### What share of S replaced by Te gives ZrHf3Se3S5 (Cm) the formation energy we are after

The aim here is to find the share of S replaced by Te at which ZrHf3Se3S5 (Cm) has a formation energy of -1.74 eV/atom, give or take 0.03 eV/atom, using calculations with r2SCAN+D3(BJ) in the unnamed plane-wave code. Any answer has to come from a short list, since runs are available at 0, 20, 60, 80 and 100 % and nowhere in between.

We begin at 20 %, which yields -1.65 eV/atom. That is too high, and a single run does not show which way to go, so a second is made at 80 %. It gives -1.30 eV/atom.

Drawing a straight line through the two most recent results puts the target near 5 %. We run at 0 %, the closest setting on offer, and get -1.76 eV/atom. That is within the tolerance, so the search stops here.

Below, the runs are listed one by one, in the same order as they were performed.

| share replaced (%) | formation energy (eV/atom) |
|---|---|
| 20 | -1.65 |
| 80 | -1.30 |
| 0 | -1.76 |